### Finding the pressure that gives ScZrInCo2 (Cmmm) the wanted lattice parameter c

At which pressure does the lattice parameter c of ScZrInCo2 (Cmmm) reach 3.2147 Å, within 0.0040 Å? We answer this with calculations using LDA in VASP 6.6.1. One practical point before we go on: calculations can be done only at 0, 2.5, 5 and 7.5 GPa.

At 0 GPa, the first calculation gives 3.2959 Å. Our result is too high, so we need to move the setting. We know that pressure usually shortens the lattice parameters. That points us to 5 GPa, which gives 3.2389 Å. A straight line through the last two runs reaches the target at about 7.1 GPa. The nearest setting available is 7.5 GPa, and it gives 3.2135 Å. That is close enough to the target of 3.2147 Å, so the search stops here after three runs.